**Finding the pressure that gives SrSe (rock salt) a chosen mean nearest-neighbour distance**

Using PBEsol in VASP, we look for the pressure that brings the mean nearest-neighbour distance of SrSe (rock salt) to 3.07 Å, within 0.01 Å. You may choose only among 0, 2, 4 and 6 GPa, since no other settings can be run.

As a starting point, we take 0 GPa. The result is 3.10 Å. To correct a value that is too high, we use the fact that pressure usually brings the atoms closer together. This leads to 2 GPa, and the run gives 3.06 Å. This is within the tolerance, so the search ends after two runs.